Tuning the density of TaWMo (Fmm2) by biaxial strain in the (001) plane

For TaWMo (Fmm2), the biaxial strain in the (001) plane is varied until the density is 16.19 g/cm³ within 0.03 g/cm³. All runs use LDA in VASP. Calculations can be run at -1.6, -0.8, 0, +0.8 and +1.6 % only.

A first run at −1.6 % yields 16.33 g/cm³.

So far the result is too high, and because stretching a crystal usually lowers its density, the search moves to −0.8 %: 16.20 g/cm³. The result is within the tolerance, and the search stops.